The question here is which of 9 crystals that contain nitrogen has a bulk modulus of 133 GPa, within 8 GPa. The bulk modulus is calculated for one candidate at a time with PBE in SIESTA.

From earlier calculations, the volume per atom is available for every candidate. These values appear in the table that follows.

| candidate | structure | volume per atom (Å³) |
|---|---|---|
| Sn3N4 | I-43d | 15.4 |
| HfCuN2 | P3m1 | 12.0 |
| Al4P3N | P-43m | 17.9 |
| Sc3AlN4 | Cmmm | 10.8 |
| MgGeSbN | P3m1 | 21.8 |
| Li5GaTeN2 | P4/mmm | 16.3 |
| NbN | rock salt | 10.9 |
| Hf2TiCN2 | P-3m1 | 11.4 |
| Sc3SnN | Pm-3m | 17.8 |

Earlier results for crystals that contain nitrogen show that those with a larger volume per atom mostly have a lower bulk modulus. This guides the choice among the candidates.

Starting with HfCuN2, the calculation gives 183 GPa.

To bring the value down, the next candidate is Li5GaTeN2, whose volume per atom is larger at 16.3 Å³. The result is 34 GPa.

To bring the value up, the next candidate is Sn3N4, whose volume per atom is smaller at 15.4 Å³. The result is 70 GPa.

After three runs, the search ends without a match. Going by the results so far and the rule that guided the search, the wanted crystal should have a volume per atom between 12.0 Å³ and 15.4 Å³, yet none of the untried candidates falls in that range. The closest result was that of HfCuN2, with 183 GPa.